Which of 9 crystals of space group C2 that contain germanium has a mean nearest-neighbour distance of 2.60 Å, within 0.03 Å? Candidates were calculated one after another with MACE-MPA-0 in MACE.

Each candidate's mean atomic mass, known in advance, appears in the table below.

| candidate | mean atomic mass (u) |
|---|---|
| ZrRuSi2Ge2 | 65.62 |
| MgBe3Ge4P8 | 36.85 |
| Zr2GeO6 | 39.01 |
| Si9Ge5 | 43.99 |
| SiGe2PbO8 | 42.38 |
| Zn3Si2GeP6 | 42.57 |
| Mg10GeBi | 43.72 |
| ZrTiSi2Ge2 | 56.75 |
| LaYGe2O7 | 44.10 |

Earlier results for crystals of space group C2 that contain germanium show that those with a higher mean atomic mass mostly have a larger mean nearest-neighbour distance, and this trend guided the choice of candidates.

We began with Zr2GeO6, whose mean nearest-neighbour distance comes out as 1.86 Å. Being too low, the value calls for a higher mean atomic mass. For ZrTiSi2Ge2, with 56.75 u, the result is 2.66 Å. Being too high, the value calls for a lower mean atomic mass. For LaYGe2O7, with 44.10 u, the result is 1.87 Å. With the results in hand and the search rule applied, the wanted crystal is expected to have a mean atomic mass between 44.10 u and 56.75 u. Among the candidates not yet tried, none lies in that range, and the search therefore ends here. The closest value was found for ZrTiSi2Ge2, namely 2.66 Å.